The aim is to find the biaxial strain in the (0001) plane at which the mean nearest-neighbour distance of LiInTe2 (P3m1) reaches 2.7391 Å, within 0.0010 Å. This is determined by a series of PBEsol calculations in ABINIT 10.8.3. Calculations are available only at the following settings: 0, +0.75, +1.5 and +2.25 %.

A first calculation is made at 0 % and returns 2.7122 Å. So far the value is too low. It is known that stretching a crystal usually moves its atoms apart. The search therefore moves to +1.5 %, and the result is 2.7304 Å.

According to a linear estimate based on the last two runs, the target should be met at about +2.22 %. At +2.25 %, the nearest setting that can be used, the result is 2.7393 Å. This value satisfies the tolerance, and the search therefore ends.